There are 13 crystals of space group C2/m to choose from. We look for one with an effective hole mass of 2.455 mₑ, within 0.100 mₑ. The effective hole mass is calculated with mBJ in VASP, one candidate at a time. Structure relaxation was done separately, with PBE.

The table below lists the band gap of each candidate from earlier calculations.

```
candidate	band gap (eV)
HfTi2SiO8	2.8
Al2O3	6.3
Sc2Al2GaN5	2.0
CsLi2AuS2	3.8
Al2Ga2SnO8	4.5
LuScO3	5.1
LiCrO2	3.3
Bi4PIO4	1.0
HgSiO3	1.6
NaCrSe2	1.7
KPS3	2.9
CsLiAu2S2	3.1
SiGeSn2O8	2.7
```

We know something about crystals of space group C2/m from earlier results. Their band gap and effective hole mass mostly rise together. So a candidate with a larger band gap likely has a larger effective hole mass. We begin with Bi4PIO4, which gives 0.856 mₑ. The last result is too low. We therefore try LiCrO2, whose band gap of 3.3 eV is larger. This gives 2.754 mₑ. Draw a straight line through the last two points. It meets the target at a band gap of about 2.9 eV. We take KPS3, with 2.9 eV, which gives 2.368 mₑ. This is the crystal we were looking for. The search stops here.